Finding the biaxial strain in the (010) plane that gives Si10GeSn (Cm) the volume per atom we want

Suppose we want the volume per atom of Si10GeSn (Cm) to be 21.041 Å³, give or take 0.060 Å³. What biaxial strain in the (010) plane is needed? Calculations with PBE, using VASP, will tell us. Each calculation has to use one of the settings listed here: -3.6, -2.4, -1.2 and 0 %.

At 0 %, the first run comes out at 21.792 Å³. With the value currently too high, we can use the fact that stretching a crystal usually gives it more volume. This points us to −1.2 %, which gives 21.391 Å³. If we draw a straight line through the last two results, it meets the target at roughly −2.2 %. We therefore run at −2.4 %, the closest available setting, and get 21.020 Å³. The result is close enough to the target value of 21.041 Å³, so no further runs are needed.